At which biaxial strain in the (001) plane does AlIn4Sb3P2 (Imm2) have a mean nearest-neighbour distance of 2.670 Å, within 0.001 Å? The calculations below, done with r2SCAN in VASP 6.6.1, answer this. The setup allows runs at -1, -0.5, 0, +0.5 and +1 % and at no other settings.

The first run, at 0 %, gives 2.661 Å.

The value so far is too low. Since stretching a crystal usually moves its atoms apart, the next run was +1 %, which gave 2.670 Å. This meets the target of 2.670 Å within the tolerance, and the search stops after two runs.